## Looking through films that contain aluminium for the right surface energy

Which of 8 films that contain aluminium has a surface energy of 0.523 J/m², to within 0.080 J/m²? We calculate the surface energy for one candidate at a time, using PBEsol in the unnamed code. The table below lists the mean nearest-neighbour distance of each candidate, taken from earlier calculations.

```
candidate          crystal structure    film  mean nearest-neighbour distance (Å)
AlInSbAs(11-20)                 P3m1   8.6 Å                               2.5376
AlSb(010)                         Cm   8.0 Å                               2.6920
Al6NiCuPt2(11-20)               P3m1   8.3 Å                               2.4568
Li3AlGa2O6(010)                   Cm   4.6 Å                               1.7685
Al5Co2NiIr2(110)                P2/m  10.6 Å                               2.4325
Al4CoNiRu2(100)               I4/mmm   6.2 Å                               2.4787
TiAl4Co(010)                    Amm2   5.9 Å                               2.5189
TiAlCoRu(110)                  F-43m   4.2 Å                               2.3872
```

Among films that contain aluminium, a larger mean nearest-neighbour distance has mostly gone with a lower surface energy in earlier results, and this helps us decide what to try next. The first candidate is AlSb(010). Its surface energy comes out as 0.268 J/m². That is too low, so we pick a crystal with a smaller mean nearest-neighbour distance: AlInSbAs(11-20), whose mean nearest-neighbour distance is 2.5376 Å. It gives 0.507 J/m². The result is near enough to 0.523 J/m², and this crystal is the one we wanted.